**Which biaxial strain in the (110) plane gives LaRhGe3 (I4mm) the mean nearest-neighbour distance we want?**

For LaRhGe3 (I4mm), which biaxial strain in the (110) plane gives a mean nearest-neighbour distance of 2.597 Å, within 0.002 Å? I find out by running r2SCAN calculations in the unnamed plane-wave code. You can choose among -2.4, -1.2, 0, +1.2 and +2.4 %, since these are the settings at which runs can be done.

My first run, at -2.4 %, gives 2.563 Å. The value so far is too low. Since stretching a crystal usually moves its atoms apart, I know which side to search on, and I try 0 % next. It gives 2.590 Å. I keep going the same way, to +1.2 %, since the last step was right but too short. It yields 2.592 Å. That step was in the right direction, though too small. At +2.4 %, further along, I get 2.596 Å. The result lies within the tolerance, so I am done after four runs.